We look for a surface energy of 1.47 J/m², within 0.08 J/m², among 11 films with (11-20) faces, calculating one candidate at a time with PBEsol in VASP 6.6.1. Each candidate's mean nearest-neighbour distance is known from earlier calculations and is shown below.

```
candidate          crystal structure   film  mean nearest-neighbour distance (Å)
Mg2Cd2HgS5(11-20)                R3m  8.2 Å                                2.433
NbSi3C4(11-20)                  P3m1  7.8 Å                                1.863
Cd2TeSe(11-20)                  P3m1  4.5 Å                                2.614
CoAg(11-20)                  WC type  4.0 Å                                2.433
CuBi(11-20)                NiAs type  8.7 Å                                2.621
AlNi2AuSb2(11-20)                R3m  4.2 Å                                2.436
MgCdAsCl(11-20)                 P3m1  8.8 Å                                2.515
ScCu2IN2(11-20)                P-6m2  9.7 Å                                2.086
LiCoO2(11-20)                 P6_3mc  4.2 Å                                1.827
ZrSiC2(11-20)                 P6_3mc  6.7 Å                                1.905
MnZnTe2(11-20)                   R3m  4.3 Å                                2.584
```

Earlier results for films with (11-20) faces show that those with a larger mean nearest-neighbour distance mostly have a lower surface energy. We use this to guide the choice. Candidate one is LiCoO2(11-20), and its surface energy is 2.16 J/m². That is too high, so the next crystal should have a larger mean nearest-neighbour distance: ScCu2IN2(11-20), with 2.086 Å. It gives 0.55 J/m². From the last two results, a linear estimate gives a mean nearest-neighbour distance of about 1.938 Å. We take ZrSiC2(11-20), the nearest remaining crystal at 1.905 Å, and get 1.52 J/m². This crystal meets the target within the tolerance, and the search ends after three runs.